**Target volume per atom of TaVH (Cm): search over biaxial strain in the (001) plane**

Sought: the biaxial strain in the (001) plane that gives TaVH (Cm) a volume per atom of 11.491 Å³, within 0.004 Å³. All runs were made with MACE-MPA-0 in MACE. No settings other than 0, +0.5, +1 and +1.5 % were considered in the calculations.

The first run, at 0 %, gives 11.464 Å³.

The next run used +0.5 %, which gave 11.489 Å³. This setting was chosen on the side indicated by physics, since stretching a crystal usually gives it more volume and the preceding value was too low.

The target 11.491 Å³ is thereby reached within the tolerance, and no further runs were made.